### TiNbAl6 (Cmmm): finding the strain along [100] under uniaxial stress that gives the wanted mean nearest-neighbour distance

At which strain along [100] under uniaxial stress does the mean nearest-neighbour distance of TiNbAl6 (Cmmm) reach 2.723 Å, within 0.001 Å? I answered this with optB88-vdW calculations in SIESTA 5.4.2. Runs are possible at -1.5, -1, -0.5 and 0 % and at no other settings.

At 0 % the result is 2.725 Å.
The result so far is too high. Since stretching a crystal usually moves its atoms apart, I moved to −1 %, which gives 2.707 Å.
Between −1 % and 0 % lies the target, so −0.5 % is next: 2.719 Å.
The two neighbouring settings −0.5 % and 0 % enclose the target of 2.723 Å, but both results miss it by more than the tolerance. The best I have is 0 %, which gives 2.725 Å. By linear interpolation, the target would sit at about −0.17 %.

I have put every run from the steps above into the following table, in the order they were made.

<table>
<tr><th>strain (%)</th><th>mean nearest-neighbour distance (Å)</th></tr>
<tr><td>0</td><td>2.725</td></tr>
<tr><td>−1</td><td>2.707</td></tr>
<tr><td>−0.5</td><td>2.719</td></tr>
</table>